We next determine the strain along [001] under uniaxial stress that gives La4LuSc3O12 (P-1) a mean nearest-neighbour distance of 2.1487 Å, within 0.0004 Å, through a series of PBEsol calculations in VASP. Runs are available at -1, 0, +1 and +2 % and at no other settings.

Our first calculation was done at 0 %. It yields 2.1530 Å. The value so far is too high. Since stretching a crystal usually moves its atoms apart, the next run moved to −1 %, which gave 2.1490 Å. This meets the target of 2.1487 Å within the tolerance, which concludes the search.